Target volume per atom of ZrSnSe3S (P3m1): scan over biaxial strain in the (0001) plane

This search looked for the biaxial strain in the (0001) plane at which ZrSnSe3S (P3m1) had a volume per atom of 24.31 Å³, within 0.05 Å³. All runs used PBE+D3(BJ) in GPAW 26.7.0. Calculations were possible only at -1, 0, +1 and +2 %, so the search was restricted to these settings.

The first run, at −1 %, gave 23.95 Å³.

So far the value had been too low. It is established that stretching a crystal usually gives it more volume, so +1 % was chosen for the next run, and it gave 24.63 Å³.

A linear estimate from the last two runs put the target at about +0.1 %, so we ran at 0 %, the closest setting available. It gave 24.29 Å³.

With this result inside the tolerance, the search was complete after three runs.